### Screening films with (100) faces by ionisation energy

The question here is which of 10 films with (100) faces has an ionisation energy of 4.854 eV, within 0.100 eV. The ionisation energy is calculated one candidate at a time with r2SCAN+rVV10 in VASP. The crystal structures used here had been relaxed beforehand with a different method, PBE. For each candidate, the band gap has been calculated before, and the values are given in the table below.

```
candidate       crystal structure                   film  band gap (eV)
AlNO4(100)                    I-4                  9.2 Å          3.130
YScN2(100)                      –  8 Å, Y at the surface          0.179
SnO2(100)                       –  7 Å, O at the surface          1.921
NbVO4(100)                   Imm2                  8.0 Å          0.271
Cs2Se3(100)                Cmc2_1                 16.2 Å          1.082
TiO2(100)                       –  9 Å, O at the surface          2.792
SnPb4SeS4(100)               I4mm                  8.5 Å          1.402
SnSiO4(100)                     –  9 Å, O at the surface          2.368
ZrGeO4(100)                 I-4m2                  7.7 Å          3.207
GaBP2(100)                  P-4m2                 15.8 Å          0.298
```

Among films with (100) faces, a larger band gap has mostly been found together with a higher ionisation energy in earlier results, so this helped decide which candidate to try next.

TiO2(100) is calculated first, with a result of 8.090 eV.

Since the result is above the target, a crystal with a smaller band gap is chosen next. This is Cs2Se3(100), whose band gap is 1.082 eV, and it gives 4.588 eV.

A straight line through the two latest results points to a band gap near 1.212 eV. The remaining candidate closest to this is SnPb4SeS4(100) (1.402 eV). The calculation yields 4.792 eV.

Since this lies within the tolerance, this crystal is the one being searched for.